The share of Na replaced by K that gives Na2AlIn (I-4m2) a chosen lattice parameter c

The question here is at which share of Na replaced by K the lattice parameter c of Na2AlIn (I-4m2) reaches 7.3875 Å, within 0.0300 Å. It is answered with PBEsol calculations in VASP 6.6.1. For this question the available runs cover 0, 25, 50, 75 and 100 % only.

The search begins at 0 %, where the result is 7.0608 Å. The opening run sat at the end of the available range and fell short of the target. Only one direction is left to try, so 25 % follows, with a result of 7.2866 Å. That moved toward the target without reaching it. Going further, to 50 %, gives 7.4054 Å. This result lies within the tolerance, and the search ends. Exactly 7.3875 Å would correspond, by interpolation between the runs, to about 46.2 %.